**Selection of a crystal by minimum optical phonon frequency from crystals of two elements**

This search looked for a minimum optical phonon frequency of 196.8 cm⁻¹, within 8.0 cm⁻¹, among 11 crystals of two elements. The minimum optical phonon frequency was computed candidate by candidate with LDA in Quantum ESPRESSO.

For reference, the candidates' volumes per atom from earlier calculations were as follows.

```
candidate     structure  volume per atom (Å³)
CaH2           fluorite                12.388
K2Se       antifluorite                34.170
NiMo3        Cu3Au type                13.725
VO                Pm-3m                 9.460
YAg2        cubic Laves                19.793
TaRh             P4/mmm                15.045
BeH2             rutile                 5.416
NbN              I4_1md                10.488
NbO               Pm-3m                12.035
Cu2O              Pn-3m                12.086
AlAs           wurtzite                22.373
```

The choice of candidates followed a trend seen in earlier results for crystals of two elements: where the volume per atom was larger, the minimum optical phonon frequency was mostly lower.

The first calculation, for BeH2, returned 249.1 cm⁻¹. The result lay above the target. The next candidate, VO, had a larger volume per atom (9.460 Å³) and gave 195.5 cm⁻¹. This was the crystal sought, and the search for 196.8 cm⁻¹ ended after two runs.